Using Quantum ESPRESSO with PBEsol, runs for ZnTe (zinc blende) at different values of pressure are made until the mean nearest-neighbour distance comes within 0.0010 Å of 2.5961 Å. Available settings for the runs: 0, 0.5, 1, 1.5 and 2 GPa, and no others.

At 0 GPa, the first calculation returns 2.6260 Å. With the value too high and the fact that pressure usually brings the atoms closer together, 0.5 GPa is the next setting to run. It yields 2.6184 Å.

The target should fall at about 1.97 GPa, going by a straight line through the last two runs. 2 GPa is the nearest available choice and gives 2.5963 Å. Close enough to 2.5961 Å. Done after three runs.